# Searching among films that contain arsenic for a set value of electron affinity

The question is which of 12 films that contain arsenic has an electron affinity of 4.145 eV, within 0.030 eV. The electron affinity is calculated one candidate at a time with r2SCAN in the unnamed plane-wave code. Structural relaxation was done separately, using PBE.

Earlier calculations provide one band gap per candidate. The table lists these values.

```
candidate          crystal structure    film  band gap (eV)
Ga2AsN(11-20)                    R3m   5.4 Å           0.57
Ga5InAs3P3(10-10)               P31m  18.1 Å           1.33
GaIn4As5(100)                   Imm2   8.6 Å           1.14
AlBAs2(11-20)                    R3m  16.7 Å           0.52
In5As2P3(010)                     Cm   8.6 Å           1.34
Ga5AsP4(11-20)                   R3m   7.9 Å           1.49
GaInAs2(11-20)                   R3m   8.4 Å           1.25
In5AsP4(100)                    Imm2   6.4 Å           0.92
In4SbAs3(11-20)                 P3m1  11.1 Å           0.86
Sr4As2O(100)                  I4/mmm   9.7 Å           0.74
GaIn2As2N(100)                  Imm2   7.8 Å           0.99
InAs(110)                zinc blende  19.6 Å           0.55
```

Earlier results for films that contain arsenic show that those with a larger band gap mostly have a smaller electron affinity. This trend guides the choice of candidates.

First, In4SbAs3(11-20) is calculated. The result is 4.184 eV. The target is lower than this result. A candidate with a larger band gap is therefore chosen. In5AsP4(100), at 0.92 eV, gives 4.445 eV. In5AsP4(100) does not follow the rule of thumb. Its result lies further from the target, so other factors besides band gap matter. A larger band gap is needed after this high result, and GaIn2As2N(100), at 0.99 eV, is calculated next, giving 4.163 eV. This is the crystal that was looked for. No further candidates need to be checked.